## Adjustment of the mean nearest-neighbour distance of WTeS (P-3m1) by variation of biaxial strain in the (0001) plane

At which biaxial strain in the (0001) plane does WTeS (P-3m1) attain a mean nearest-neighbour distance of 2.518 Å, within 0.001 Å? The question was addressed by a series of PBE+D3(BJ) calculations in VASP. Calculations are available only at -2.25, -1.5, -0.75 and 0 %.

The first run, at 0 %, gave 2.523 Å. Because stretching a crystal usually moves its atoms apart, a result that is too high indicates on which side the next setting lies. -0.75 % was therefore run, giving 2.518 Å. This is within the tolerance of the target, and the search was ended after two runs.